Sought is the one among 11 crystals that contain arsenic whose formation energy equals -2.0720 eV/atom within 0.0800 eV/atom. Each candidate is calculated in turn with SevenNet-0+D3(BJ) using SevenNet 0.13.0.

Known values of mean nearest-neighbour distance, from earlier calculations, are collected in the table below for all candidates.

| candidate | structure | mean nearest-neighbour distance (Å) |
|---|---|---|
| AlAsO4 | P3_121 | 1.71 |
| SbAsTeSe2 | R3m | 2.78 |
| Sc2AsPO8 | I-4m2 | 1.72 |
| SrBiAsO6 | P312 | 1.98 |
| GaAsO4 | P3_121 | 1.74 |
| Si3Ge3As2P4 | Cm | 2.32 |
| Ga4SbAsP2 | Pmm2 | 2.41 |
| Sb2As2Te5Se | R3m | 2.91 |
| InCdAsTe | R3m | 2.68 |
| InAsO4 | P3_121 | 1.78 |
| GaIn2As3 | Cc | 2.52 |

Among crystals that contain arsenic, a larger mean nearest-neighbour distance has mostly gone with a higher formation energy in earlier results, and the search uses this as a guide. First comes SrBiAsO6, whose formation energy comes out as -1.6430 eV/atom. With the value above the target, InAsO4 is tried next for its smaller mean nearest-neighbour distance of 1.78 Å. The result is -1.3886 eV/atom. For InAsO4, the value moved the wrong way despite the mean nearest-neighbour distance, which shows that the mean nearest-neighbour distance does not decide everything. The search continues from here. For AlAsO4, chosen for its smaller mean nearest-neighbour distance of 1.71 Å after a result that was too high, the calculation gives -2.0259 eV/atom. Since the result falls within the tolerance of the target, this crystal is the answer and the search ends.